The task for MgTiNi2Bi2 (R3m) is to find the biaxial strain in the (0001) plane that brings its in-plane stress to -1.961 GPa, within 0.400 GPa, using PBEsol calculations in VASP. Runs can be done at -2, -1, +1 and +2 % only.

At +1 %, the first calculation returns 1.798 GPa. Because more stretching needs more tensile stress, a value that is too high means stepping toward -1 %. Result: -1.913 GPa. This meets the tolerance. Search finished.